To find out which biaxial strain in the (0001) plane brought the band gap of HfTiCd2O6 (R3) to 2.535 eV (within 0.020 eV), I did a series of calculations in SIESTA 5.4.2 with RPBE. All structures had been relaxed with PBEsol first, and the calculations here were done on those. The calculations could only be run at -1, 0, +1 and +2 %.

My first run was at 0 %. It gave 2.659 eV. This was too high. With only one result I could not tell which way to move, so the second run was at −1 %, giving 2.768 eV. From a linear estimate based on the last two runs, the target lay at about +1.1 %. I used +1 %, the nearest setting available, and got 2.539 eV. So the answer was +1 %, where the value came out at 2.539 eV. In total the search needed three runs.